This search aimed to find the pressure that brings the density of Bi2Te2S (R3m) to 8.01 g/cm³, within 0.03 g/cm³. All runs used SevenNet-l3i5+D3(BJ) in SevenNet 0.13.0. Calculations could be set up at 0, 1.5, 3 and 4.5 GPa and at no other settings.

Starting at 0 GPa, we obtained 7.77 g/cm³.

Because pressure raises the density and the last result was too low, the next setting followed directly: 1.5 GPa. Its run gave 8.00 g/cm³. It lay within the tolerance, and the search stopped there.